Task: find the biaxial strain in the (11-20) plane at which AlGaIn2O6 (P-6m2) has a minimum direct gap of 3.890 eV (tolerance 0.020 eV). Method: HSE06@PBE, in GPAW 26.7.0. Structures: relaxed with PBEsol before these calculations. The admissible settings are -2, -1, 0, +1 and +2 %, and no others.

Run 1 (0 %): 3.767 eV. The result falls short of the target. To find the direction, a second run is made at −2 %, giving 3.936 eV.

Estimate (straight line, last two runs): −1.5 %. Available setting closest to it: −1 %, with 3.859 eV. The available settings do not reach 3.890 eV within the tolerance. The bracketing neighbours are −2 % and −1 %, and the closer of the two is −1 %, with 3.859 eV. Joining the two results by a straight line, the target corresponds to about −1.4 %.